## Which of the crystals that contain cadmium has the wanted maximum atomic spin moment

The target is a maximum atomic spin moment of 2.626 μB, within 0.070 μB. The candidates are 8 crystals that contain cadmium. They are calculated one after the other with LDA in FLEUR MaX-R8.1. Structure relaxation was done separately, with PBE. Below are the candidates with their density of states near the Fermi level, taken from earlier calculations.

```
candidate           DOS within 0.2 eV of the Fermi level (states/eV per atom)
Mn3CdTe4 (P-3m1)                                                         0.79
MnCdO2 (P4/mmm)                                                          0.15
Mn2ZnCdO4 (P4/mmm)                                                       0.22
Mn2CdFe4Pb (R-3m)                                                        1.45
CdCoO2 (P4/mmm)                                                          1.25
CdCuO2 (R3m)                                                             0.83
Mn2CdNi (P4/mmm)                                                         0.92
MnCd2Rh (Heusler)                                                        0.64
```

Earlier results for crystals that contain cadmium show that a higher density of states near the Fermi level mostly goes with a smaller maximum atomic spin moment. This guides the choice among these candidates.

We start with Mn2ZnCdO4, which gives 4.317 μB. Above target. We move to a higher density of states near the Fermi level and calculate Mn3CdTe4, at 0.79 states/eV per atom. This gives 3.789 μB. This is too high. The next candidate should have a higher density of states near the Fermi level. CdCoO2, at 1.25 states/eV per atom, gives 2.579 μB. This is within the tolerance. The search is complete.